There are 11 crystals of space group R3m that contain sulfur to choose from, and the target is a band gap of 1.35 eV, within 0.04 eV. Each candidate gets its own HSE06 calculation in VASP. Structural relaxation was done beforehand, with PBE+D3(BJ). The table below lists the mean atomic mass of each candidate, known beforehand.

```
candidate  mean atomic mass (u)
MoTeS                        85
Bi2TeSeS                    131
ScBiTe2S                    108
Al2SeS                       41
BiAsTe2S                    114
Bi4Te3S3                    131
BiSbS3                       85
GaInSeS                      74
W3MoS8                       75
BiSb3Te5S                   124
Sb3AsTe5S                   111
```

A useful pattern holds for crystals of space group R3m that contain sulfur in earlier results: a higher mean atomic mass mostly comes with a smaller band gap.

The search starts with MoTeS, which gives 0.78 eV. Below the target, then. Next in line is Al2SeS, chosen for its lower mean atomic mass of 41 u, and it gives 2.01 eV. Going by a straight line through the last two results, the target should sit at a mean atomic mass of about 65 u. Next comes GaInSeS (74 u), giving 1.25 eV. After three runs, the search ends without a match. Judging by the results so far and the rule that steered the search, the crystal being sought should have a mean atomic mass between 41 u and 74 u, yet none of the untried candidates falls in that range. The nearest result came from GaInSeS, at 1.25 eV.